### Finding the biaxial strain in the (0001) plane that gives GaIn3Se3S (P3m1) a target volume per atom

This workflow looks for the biaxial strain in the (0001) plane that brings the volume per atom of GaIn3Se3S (P3m1) to 28.25 Å³, with a tolerance of 0.04 Å³. The calculations use PBE+D3(BJ) in VASP. Only the settings 0, +0.75, +1.5 and +2.25 % can be computed.

The first run, at 0 %, gives 27.42 Å³. So far the value is too low. It is known that stretching a crystal usually gives it more volume, and this points to +0.75 % as the next setting. The run there returns 27.71 Å³. A straight line through the last two runs reaches the target at about +2.15 %. The nearest available setting is +2.25 %, which gives 28.24 Å³. That is close enough to the target of 28.25 Å³, and the search stops after three runs.